## Searching crystals that contain oxygen for a chosen volume per atom

Among 12 crystals that contain oxygen, one was sought with a volume per atom of 12.55 Å³, within 0.20 Å³. The PBE calculations, run in VASP 6.6.1, took one candidate at a time. For each candidate, the mean atomic mass was known beforehand:

| candidate | structure | mean atomic mass (u) |
|---|---|---|
| LiRhO2 | R-3m | 35.46 |
| CoCO3 | R-3c | 23.79 |
| Mg5Cd2O7 | I4/mmm | 32.74 |
| Ba2I2O | Ibam | 108.89 |
| Na2AlGaO4 | P-3m1 | 25.84 |
| Mg4HfSnO8 | P2/m | 37.32 |
| Ca3HfMoO7 | I4mm | 42.22 |
| SnO2 | I4/m | 50.24 |
| CdTiO3 | R-3 | 41.65 |
| Sr2VCrO6 | Fm-3m | 37.42 |
| Ca2ScTaO6 | I4/m | 40.21 |
| Lu3TaO7 | Cmcm | 74.35 |

For crystals that contain oxygen, earlier results suggested that a higher mean atomic mass usually meant a larger volume per atom, so the search followed that lead.

First came LiRhO2, and its volume per atom turned out to be 9.68 Å³. With the result too low, the next pick was Ca3HfMoO7, whose mean atomic mass was higher at 42.22 u. It gave 13.58 Å³. The last two points, on a straight line, placed the target at a mean atomic mass of about 40.43 u. Among those left, Ca2ScTaO6 with 40.21 u came closest. Its result was 12.67 Å³. This crystal met the target, and the search ended there.